**Finding the strain along [11-20] under uniaxial stress that gives GaAlN2 (P3m1) a chosen minimum direct gap**

Suppose we need the minimum direct gap of GaAlN2 (P3m1) to be 3.96 eV, within 0.01 eV. We find the strain along [11-20] under uniaxial stress that achieves this by calculating with LAK in VASP 6.6.1 at one setting after another. The structures themselves come from an earlier relaxation with LDA, not from the method used for the properties. The available settings are -2.25, -1.5, -0.75 and 0 %. Any answer therefore has to be one of these values.

Our first calculation is at 0 %. The result is 3.98 eV. With the starting setting at one extreme and its result too high, the remaining options all lay in one direction. Following that direction, -0.75 % was run next and gave 3.96 eV. This meets the target within the tolerance, and the search stops here. All together, two runs were made.